I search for the biaxial strain in the (10-10) plane that gives MoP (WC type) a Drude plasma energy of 5.460 eV, within 0.010 eV. The runs use PBEsol in GPAW. I can run the calculations at 0, +1.5, +3 and +4.5 % and at no other settings.

The first run, at 0 %, gives 5.535 eV.

The first run was made at an extreme of the available settings, and the value obtained was too high. Only the settings on one side therefore remain, and +1.5 % is taken next. It gives 5.455 eV.

It falls within the tolerance, which ends the search after two runs.

By interpolation between the runs, the value would be exactly 5.460 eV at about +1.41 %.